At which pressure does the lattice parameter a of MgZn2Ag (Heusler) come to 6.19 Å, within 0.02 Å? Calculations with PET-MAD-S 1.6, carried out in UPET 0.3.1, are used to answer this. Calculations can be carried out only at the following settings: 0, 4, 8 and 12 GPa.

A first run is made at 0 GPa. It gives 6.34 Å. With the value too high, the choice of the next setting follows from physics: pressure usually shortens the lattice parameters. The run at 4 GPa gives 6.24 Å. The last step went in the right direction but not far enough, so the next run is made further on, at 8 GPa. It gives 6.16 Å. Since 4 GPa and 8 GPa are adjacent settings whose results enclose the target of 6.19 Å, and neither lies within the tolerance, no suitable setting exists. The best available is 8 GPa, giving 6.16 Å. A linear estimate between the two results puts the target at about 6.5 GPa.